Adjusting the biaxial strain in the (010) plane to obtain a chosen volume per atom for GeSn5 (Cm)

This study searches for the biaxial strain in the (010) plane that brings the volume per atom of GeSn5 (Cm) to 33.561 Å³, to within 0.080 Å³, using PET-MAD-S 1.6 calculations in UPET. Only the settings 0, +1.2, +2.4 and +3.6 % were available for the runs.

Starting from 0 %, the first result is 33.398 Å³.
At this point the result is too low. It is known that stretching a crystal usually gives it more volume. This points the search toward +2.4 %, where the value is 34.182 Å³.
With the target enclosed by the runs at 0 % and +2.4 %, the next calculation is placed at +1.2 %, where the result is 33.781 Å³.
Both neighbouring settings, 0 % and +1.2 %, miss the tolerance, although the target of 33.561 Å³ lies between their results. The search therefore reports 0 % as the closest, with 33.398 Å³. Interpolating linearly between the two results gives an estimate of about +0.5 %.